Calculations with PET-MAD-S 1.6 in UPET are performed on one candidate at a time to find which of 10 crystals that contain germanium has an estimated Vickers hardness of 12.6 GPa, within 1.0 GPa. Values of the bulk modulus are available from earlier calculations for all candidates and are collected in the table below.

```
candidate          bulk modulus (GPa)
Si3Ge2C (Cmc2_1)                  110
Ge2SnN4 (I-42d)                   170
Si21Ge2Sn (Cmm2)                   77
Si3Ge3N8 (R-3m)                   280
Si2Ge3Sn (Cmc2_1)                  68
SiGeC6 (P-4m2)                    284
Si7Ge3Sn2 (Cm)                     71
Ge5SnN8 (R-3m)                    218
Si3Ge5Sn4 (Cm)                     58
Si4GeC5 (R3m)                     202
```

The choice of candidates was guided by earlier results for crystals that contain germanium, according to which those with a higher bulk modulus mostly show a higher estimated Vickers hardness.

For Ge5SnN8, the first crystal calculated, the estimated Vickers hardness comes out as 23.3 GPa.

The result lies above the target. Accordingly, Ge2SnN4, whose bulk modulus of 170 GPa is lower, is calculated next and gives 12.5 GPa.

The target of 12.6 GPa is reached within the tolerance, and the search was completed after two runs with this crystal.